A search was undertaken among 12 crystals that contain iridium for a formation energy of −0.74 eV/atom, within 0.04 eV/atom. Candidates are treated individually, with r2SCAN in VASP 6.6.1.

The table below records the mean nearest-neighbour distance of the candidates, taken from earlier calculations.

```
candidate    structure  mean nearest-neighbour distance (Å)
PdIrGe2         Pmc2_1                                 2.47
Ni6Ir2Si7Ge         Pm                                 2.31
GaIr         CsCl type                                 2.62
La2CeIr9           R3m                                 2.75
IrO2              Pa-3                                 2.01
IrMoO5            Amm2                                 1.88
Pd2Ir3RuSi3       Amm2                                 2.39
IrWO5             Amm2                                 1.89
IrRu              R-3m                                 2.70
Mg3Ir         P6_3/mmc                                 2.66
IrRuO4          P2_1/c                                 1.98
NiPt2IrSi4          Pm                                 2.37
```

Among crystals that contain iridium, earlier results indicate that a larger mean nearest-neighbour distance mostly goes with a higher formation energy. The selection of candidates is guided accordingly.

The search started from IrRu, for which the calculated formation energy is −0.01 eV/atom. Because the result is too high, a candidate with a smaller mean nearest-neighbour distance followed, namely IrO2 with 2.01 Å. The calculated value is −0.86 eV/atom. The last result is too low, so a crystal with a larger mean nearest-neighbour distance was taken next: Ni6Ir2Si7Ge, with a mean nearest-neighbour distance of 2.31 Å. It gave −0.51 eV/atom. The search now ends without a result. According to the results so far and the rule that directed the search, a mean nearest-neighbour distance between 2.01 Å and 2.31 Å would be needed. None of the candidates not yet tried has a value in that range. The closest result belongs to IrO2, with −0.86 eV/atom.